Which of 11 films with (100) faces has an electron affinity of 3.339 eV, within 0.060 eV? To answer this, we run PBE calculations in VASP 6.6.1, one candidate at a time. The table below lists the band gap for each candidate, taken from earlier calculations.

```
candidate,crystal structure,film,band gap (eV)
Sr2NiMoO6(100),I4/m,11.1 Å,0.17
Mg3Zn2Cd3O8(100),–,"8 Å, Cd at the surface",0.70
KLaTi2O6(100),I-42m,8.3 Å,2.24
Ag2S(100),Cmcm,4.6 Å,2.23
TiSiO4(100),Cmmm,15.7 Å,0.91
Ga2In3P5(100),I-4m2,8.2 Å,1.28
AlGaO3(100),C2/m,17.7 Å,2.98
GaInN2(100),Pmn2_1,6.8 Å,0.87
Sr2HfSnO6(100),I4/m,11.5 Å,2.63
NaBiS2(100),Fdd2,8.1 Å,1.78
Si2Ge3Sn(100),I-4m2,"8.2 Å, H-capped",0.88
```

For films with (100) faces, earlier results link a larger band gap to a smaller electron affinity in most cases, and this guides the choice. The first candidate is Ga2In3P5(100), and its electron affinity is 3.912 eV. Since the last value is too high, the next candidate is Ag2S(100), with a larger band gap of 2.23 eV. We obtain 3.444 eV. A linear estimate from the last two results points to a band gap of about 2.44 eV. Sr2HfSnO6(100) comes closest among those left, with 2.63 eV, and gives 3.358 eV. The search stops here, after three runs, because this crystal meets the target closely enough.